I want to find which of 14 crystals that contain phosphorus has a maximum atomic spin moment of 2.56 μB, within 0.20 μB. I calculate the maximum atomic spin moment for one candidate at a time with PBE+U in VASP.

Listing the volume per atom of each candidate, taken from calculations done before:

```
candidate            volume per atom (Å³)
EuGdP6 (C2/m)                        20.6
BaCr2P2O10 (Fddd)                    12.1
EuCu10P4 (C2/m)                      14.2
BaV2P4O14 (P-1)                      14.2
KNiPO4 (Pna2_1)                      14.6
Na2FeP2O7 (P-42_1m)                  13.7
MnAgPO4 (P-1)                        13.1
Ba2CrP2O9 (P2_1/m)                   14.5
Co3P2O8 (P2_1/c)                     12.7
V2MnP4O14 (P-1)                      12.3
LiEuP (Pnma)                         21.1
EuZnP (P6_3/mmc)                     22.0
Eu2Cd2SiP (Pmmn)                     25.2
GdMgP2 (I4_1/amd)                    20.3
```

For crystals that contain phosphorus, earlier results suggest that when the volume per atom is larger, the maximum atomic spin moment is mostly larger as well. That guides my next pick.

1. For MnAgPO4, the first candidate, the result is 4.64 μB.
2. Too high. I moved to V2MnP4O14, whose volume per atom is smaller (12.3 Å³), and got 4.69 μB.
3. With V2MnP4O14 the result got further from the target, so the volume per atom alone does not decide it. To bring the value down I chose BaCr2P2O10, whose volume per atom of 12.1 Å³ is smaller. Its result is 2.60 μB.

That matches 2.56 μB within tolerance, so I have my crystal.